Search among 13 crystals that contain germanium for one with a minimum direct gap of 1.96 eV, with a tolerance of 0.10 eV. The minimum direct gap of each candidate is calculated in turn, with PBEsol in SIESTA. Relaxation of the structures was done separately, with PBE, ahead of these runs.

Candidates and their known mean atomic mass:

```
candidate   structure  mean atomic mass (u)
Si5GeN8            Pm                    23
Si2GeO6          C222                    25
SiGe5N8            Pm                    36
SiGe             Imm2                    50
MgGeP2          I-42d                    40
Si3Ge3N8          P-6                    30
HfGe3O8          Cmmm                    44
SiGe3Sn4N8         P1                    52
Mg2ZnGeO4        Amm2                    31
Al2SiGeO7          Cm                    24
Si7Ge              Pm                    34
Zr2Pt2SiGe        R3m                   112
Ge4Se5S3           C2                    65
```

For crystals that contain germanium, past results show a higher mean atomic mass usually together with a smaller minimum direct gap. Candidates are picked accordingly.

First candidate: SiGe, with a minimum direct gap of 1.14 eV.

Since this falls short, a candidate with a lower mean atomic mass is chosen: Si7Ge (34 u), which returns 0.60 eV.

The result for Si7Ge moved away from the target, against the rule of thumb, so mean atomic mass is not all that counts. The search goes on. With the value too low, Si5GeN8 comes next for its lower mean atomic mass of 23 u, and it gives 4.00 eV.

The two most recent results, joined by a straight line, point to a mean atomic mass of roughly 30 u. Si3Ge3N8, with 30 u, is the nearest remaining candidate, and its calculation gave 2.82 eV.

With the value too high, Mg2ZnGeO4 comes next for its higher mean atomic mass of 31 u, and it gives 1.99 eV.

Close enough to 1.96 eV. This crystal is the one, found after five runs.